Here we search for one setting. What biaxial strain in the (0001) plane brings the volume per atom of AlGa2In2P5 (R3m) to 22.801 Å³? We accept any result within 0.060 Å³. The runs use tblite 0.8.0 with GFN1-xTB. The answer must come from the settings we can actually run. Those are -3.6, -2.4, -1.2 and 0 %, and only those.

We start at 0 %. The result is 23.582 Å³.

We are too high at the moment. Recall that stretching a crystal usually gives it more volume. This points us to -1.2 %, which gives 23.200 Å³.

A linear estimate from the last two runs puts the target near -2.5 %. We take the closest setting we have, -2.4 %. The result is 22.820 Å³.

This is close enough to the target of 22.801 Å³. We stop here.

Below, each run appears once, in the order in which it was made.

```
strain (%)  volume per atom (Å³)
0                         23.582
-1.2                      23.200
-2.4                      22.820
```